Candidates are taken from 14 crystals of space group Pm and calculated one by one with VASP at the PBE level, until one has a mean nearest-neighbour distance within 0.030 Å of 2.802 Å. The following table lists the known mean atomic mass of each candidate.

| candidate | mean atomic mass (u) |
|---|---|
| HfCo2PdSi4 | 64.4 |
| TiTaPd2Si4 | 69.2 |
| SiGe3SnPbN8 | 48.9 |
| MgCdGe2O4 | 43.2 |
| AlGaTl4Sb6 | 137.1 |
| ZrSiGeN4 | 35.4 |
| Al3Ga2InN6 | 34.9 |
| AlGa2In3P6 | 58.1 |
| Ge2SnN4 | 45.7 |
| Ga2In2SbP3 | 73.0 |
| GaIn2BN4 | 45.8 |
| Na2BiH2I | 64.0 |
| Si3GeC2 | 30.2 |
| ZrHfNbNiSi4 | 66.7 |

In earlier results for crystals of space group Pm, mean atomic mass and mean nearest-neighbour distance mostly rise together: a higher mean atomic mass means a larger mean nearest-neighbour distance. This informs which candidate is tried. For SiGe3SnPbN8, the first candidate, the calculation gives 1.865 Å. Too low. Next candidate with a higher mean atomic mass: AlGaTl4Sb6 (137.1 u), result 2.801 Å. The crystal sought has been found, after two runs.